### Finding the strain along [001] under uniaxial stress at which SrO (rock salt) reaches a target transverse strain

To find out at which strain along [001] under uniaxial stress the transverse strain of SrO (rock salt) equals 0.46 % to within 0.04 %, a series of PBEsol calculations was run in Quantum ESPRESSO. Only the settings -2, -1, +1 and +2 % were available for the runs.

The first run, at +2 %, gives -0.40 %.

It is known that a crystal that is stretched in one direction usually shrinks across it. As the current value was too low, this pointed towards +1 %, and that run returned -0.20 %.

A linear estimate from the last two runs puts the target near -2.3 %, so I chose the nearest available setting, -2 %, where the result is 0.44 %.

This value is sufficiently close to the target, and so no further runs were needed.